## Finding a crystal of the right maximum zone-centre phonon frequency without LO shift among crystals that contain tellurium

Which of the 11 crystals that contain tellurium has a maximum zone-centre phonon frequency without LO shift of 288 cm⁻¹, within 6 cm⁻¹? We calculate the maximum zone-centre phonon frequency without LO shift of one candidate after another with optB88-vdW in CP2K 2026.2.

Earlier calculations provide the mean nearest-neighbour distance for each of the candidates, which we collect in the table below.

```
candidate   structure  mean nearest-neighbour distance (Å)
Hf3Te5Se           R3                                 2.81
NbWTe4          P-6m2                                 2.80
ReTeS             R3m                                 2.53
Ti3Te5Se           R3                                 2.69
BiSbTe3          P2/m                                 3.13
Hf2TeSe2S        P3m1                                 2.67
TiSn3Te4S4       C2/m                                 2.69
NbTe2             R3m                                 2.84
HfTe2       CdI2 type                                 2.91
Pt2TeSe2S        P3m1                                 2.56
WSn3Te8         P-6m2                                 3.04
```

For crystals that contain tellurium, earlier results indicate that the mean nearest-neighbour distance and the maximum zone-centre phonon frequency without LO shift mostly move in opposite directions, with a larger mean nearest-neighbour distance going with a lower maximum zone-centre phonon frequency without LO shift. We let this guide the search.

Beginning with Pt2TeSe2S, we find a maximum zone-centre phonon frequency without LO shift of 296 cm⁻¹. The value is too high. A larger mean nearest-neighbour distance should help, so we take Hf2TeSe2S, whose mean nearest-neighbour distance is 2.67 Å, and obtain 288 cm⁻¹. This crystal satisfies the target of 288 cm⁻¹, which ends the search.